Tuning the density of Na2Hf3Cl8 (R3m) through the biaxial strain in the (11-20) plane

We now ask at which biaxial strain in the (11-20) plane the density of Na2Hf3Cl8 (R3m) reaches 4.63 g/cm³, to within 0.01 g/cm³, and we answer this with calculations using PBEsol in VASP. The only settings at which we can run the calculation are 0, +1.5, +3 and +4.5 %.

We begin at 0 %, where the calculation yields 4.93 g/cm³. To correct a value that is too high, we use the fact that stretching a crystal usually lowers its density. It points to +1.5 % as the next setting, for which we find 4.83 g/cm³. A linear estimate from the last two runs places the target near +4.5 %. The nearest setting we can use is +4.5 %, and there the calculation gives 4.63 g/cm³. That falls within the tolerance, so no further runs are needed, and the search is complete after three runs.